Choosing among crystals that contain titanium by band gap

Among 11 crystals that contain titanium, which one has a band gap of 2.0 eV, to within 0.1 eV? Each candidate is calculated in turn with PBE, using CP2K 2026.2. The geometries come from an earlier relaxation with r2SCAN.

We already know the mean atomic mass of all the candidates. The values are listed below.

| candidate | mean atomic mass (u) |
|---|---|
| TiAgRuW (P4mm) | 110 |
| Ba2SrTi3O9 (Amm2) | 43 |
| Sc2Ti2O7 (C2/m) | 27 |
| PbTiO3 (Imma) | 61 |
| Ti3TaSi8 (C222) | 46 |
| Ti2V2Si3Ge (Pmmm) | 44 |
| ZrHf2TiO8 (Cm) | 52 |
| HfTi2GeO8 (Pmm2) | 40 |
| HfTiWC (P-6m2) | 106 |
| ZrTiS4 (P-4m2) | 45 |
| TiNbPb2O6 (P4/mmm) | 65 |

For crystals that contain titanium, previous calculations suggest that as the mean atomic mass rises, the band gap tends to fall. We choose the next candidate on that basis.

First, TiNbPb2O6 is calculated, giving a band gap of 0.0 eV. Too low. A lower mean atomic mass should help, so Sc2Ti2O7 is next, with a mean atomic mass of 27 u. It gives 3.7 eV. The last two results, joined by a straight line, point to a mean atomic mass near 44 u. We therefore try Ti2V2Si3Ge (44 u), the nearest remaining candidate, and obtain 0.0 eV. From a straight line through the two most recent results, we need a mean atomic mass of about 35 u. HfTi2GeO8, with 40 u, is the closest of the remaining candidates and gives 2.4 eV. This is too high, so the next candidate should have a higher mean atomic mass: Ba2SrTi3O9, with 43 u. It gives 2.0 eV. That is within the tolerance, so the search ends here after five runs.